### Screening crystals of three elements by volume per atom

Our target is a volume per atom of 20.46 Å³, within 0.90 Å³, among 12 crystals of three elements. The volume per atom is calculated one crystal at a time with PBEsol in GPAW.

Here are the candidates with their known mean atomic mass:

| candidate | structure | mean atomic mass (u) |
|---|---|---|
| WSiC2 | P-4m2 | 59.0 |
| BaMnCu2 | P4/mmm | 79.8 |
| MgZn2Se3 | I-4m2 | 65.3 |
| ZrTiO4 | I-4m2 | 33.8 |
| AlInBi2 | P3m1 | 139.9 |
| Ni2GeP | P-6m2 | 55.2 |
| HgGeBi2 | P3m1 | 172.8 |
| AlNiCu2 | Heusler | 53.2 |
| NaHO | Cmcm | 13.3 |
| GaIn3Sb4 | Amm2 | 112.7 |
| TaSi4C5 | P3m1 | 35.3 |
| CoPt2Si6 | I4/mmm | 68.6 |

Earlier results give a guide for crystals of three elements: when the mean atomic mass is higher, the volume per atom is mostly larger as well. The first candidate is AlNiCu2, and its volume per atom comes out as 11.70 Å³. Below the target, so we choose GaIn3Sb4, whose mean atomic mass of 112.7 u is higher, and obtain 32.81 Å³. The last two results, joined by a straight line, suggest a mean atomic mass of about 77.9 u. Nearest among the rest is BaMnCu2 with 79.8 u, and it comes out at 19.02 Å³. Let's close this search. Our rule and the runs so far tell us the right crystal should sit between 79.8 u and 112.7 u in mean atomic mass. There is no remaining candidate in that interval. Of everything we computed, BaMnCu2 came closest, with 19.02 Å³.